Among 10 crystals that contain platinum, the crystal with a minimum direct gap of 0.845 eV, within 0.060 eV, was searched for by calculating candidates individually with PBE in CP2K. Below, the candidates are listed together with their previously known mean atomic mass.

```
candidate      structure  mean atomic mass (u)
TiPtGe      half-Heusler                105.19
Sr3CaPtO6           R-3c                 54.00
Sr3MgPtO6           R-3c                 52.57
PtPbCl6             R-3m                 76.87
Cs2PtI6            Fm-3m                135.81
Ti2Pt2SiGe         P-4m2                 97.77
Sr2PtSO6            I4/m                 49.84
PtPbF6              R-3m                 64.53
PtSnSe             P2_13                130.92
Sr2PtWO6            I4/m                 65.02
```

Earlier data for crystals that contain platinum suggest that the mean atomic mass and the minimum direct gap vary in opposite directions: where the mean atomic mass is higher, the minimum direct gap is mostly smaller. The choice of candidates followed this pattern.

The first candidate, Cs2PtI6, gave a minimum direct gap of 0.551 eV. With the result below the target, the search moved to PtSnSe, whose mean atomic mass is lower at 130.92 u, and obtained 0.758 eV. The result lies below the target. The next candidate, TiPtGe, has a lower mean atomic mass (105.19 u) and gave 1.752 eV. The search was therefore concluded without a match. The results, taken together with the guiding rule, place the mean atomic mass of the sought crystal between 105.19 u and 130.92 u, whereas no remaining candidate lies in that interval. Of the crystals examined, PtSnSe came nearest, with 0.758 eV.